At which biaxial strain in the (001) plane does the mean nearest-neighbour distance of Si3Sn2 (Cm) come to 2.484 Å, within 0.002 Å? Calculations with PET-OMat-S in UPET 0.3.1 give the answer. Results can be looked up for the settings -2, -1, 0, +1 and +2 %, but not for any intermediate setting.

Starting at +2 %, we obtain 2.520 Å. Given that the value is too high and that stretching a crystal usually moves its atoms apart, the appropriate next setting is +1 %. It yields 2.509 Å. The last two runs, joined by a straight line, point to about -1.3 %. The nearest available setting is -1 %. It gives 2.485 Å. With this result the target of 2.484 Å is met, and the search ends.